### GaInAs2 (P3m1): finding the biaxial strain in the (0001) plane that gives the wanted maximum zone-centre phonon frequency without LO shift

For GaInAs2 (P3m1), which biaxial strain in the (0001) plane gives a maximum zone-centre phonon frequency without LO shift of 235.41 cm⁻¹? A result within 0.50 cm⁻¹ counts. We find out with MACE-MPA-0 in MACE 0.3.16. Only a fixed set of settings can be run: -1.6, -0.8, 0, +0.8 and +1.6 %.

First run: at 0 %, we get 236.71 cm⁻¹. This is above the target. One point alone shows no direction, so we add a run at -1.6 %. It gives 242.60 cm⁻¹. Wrong direction. We go to the other side, to +1.6 %, and get 231.49 cm⁻¹. From the last two runs, a linear estimate puts the target at about +0.47 %. We take +0.8 %, the closest available. It gives 234.01 cm⁻¹. Neither 0 % nor +0.8 % gives a result within the tolerance. These two settings sit next to each other, and 235.41 cm⁻¹ lies between what they give. So there is no setting left to try. The nearest result comes from 0 %: 236.71 cm⁻¹. Joining the two results with a straight line gives about +0.39 % for the target.

The following table sums up the runs. Rows follow the order in which they were made.

| strain (%) | max. phonon at Γ, no LO shift (cm⁻¹) |
|---|---|
| 0 | 236.71 |
| -1.6 | 242.60 |
| 1.6 | 231.49 |
| 0.8 | 234.01 |